### NbInSe2S2 (Pm): matching a target density by adjusting the strain along [001] under uniaxial stress

This search asks which strain along [001] under uniaxial stress gives NbInSe2S2 (Pm) a density of 4.95 g/cm³, within 0.01 g/cm³. The calculations are done with rev-vdW-DF2 in CP2K 2026.2. Runs can be done at -0.75, 0, +0.75 and +1.5 %, but not at any setting in between or beyond.

A first calculation at 0 % yields 4.92 g/cm³.

Physics helps here: stretching a crystal usually lowers its density. As the current value is too low, we move to -0.75 %. The result is 4.95 g/cm³. That falls close enough to 4.95 g/cm³, and the search is done.